Setting the minimum direct gap of Sc4Al3N7 (R-3m) by adjusting the biaxial strain in the (0001) plane

Target: a minimum direct gap of 1.78 eV for Sc4Al3N7 (R-3m), within 0.02 eV. The biaxial strain in the (0001) plane is varied in BLYP runs with SIESTA. Before these calculations, the crystal structures had been relaxed with r2SCAN. Settings are limited to -2, -1, 0, +1 and +2 %.

A first run at +1 % yields 1.72 eV. That is too low, and one run does not show which way to go, so a second run follows at 0 %: 1.64 eV. The linear estimate from the last two runs is about +1.8 %, so the next run is at +2 %, the nearest setting: 1.79 eV. With this result inside the tolerance, the search is complete.